Strain along [11-20] under uniaxial stress as a control on the volume per atom of TaMoSe4 (P-6m2)

The study seeks the strain along [11-20] under uniaxial stress at which TaMoSe4 (P-6m2) has a volume per atom of 21.348 Å³, within 0.010 Å³. We run rev-vdW-DF2 in Quantum ESPRESSO to find it. Runs are available at -0.8, 0, +0.8 and +1.6 % and at no other setting.

The search begins at -0.8 %, which gives 21.236 Å³. It is known that stretching a crystal usually gives it more volume. As the present result is too low, the search continues with 0 % and finds 21.345 Å³. This falls inside the tolerance, and no further run is needed.